Suppose we want the Poisson's ratio of Ir (fcc) to be 0.245, within 0.001. At which pressure does this happen? We find out through calculations with PBEsol, run in Quantum ESPRESSO. Only 0, 4, 8 and 12 GPa are available as settings for the runs, and any answer must be chosen from among them.

A first run at 0 GPa gives us 0.239.

Since the first run sat at the edge of the available settings and its value was too low, all remaining candidates lie on one side. Of these, 4 GPa comes next, and it gives 0.242.

A straight line through the last two runs reaches the target at about 8.0 GPa. The nearest setting available is 8 GPa, and it gives 0.245.

This is close enough to 0.245 to count as a match, so no further runs are needed. In total we made three runs.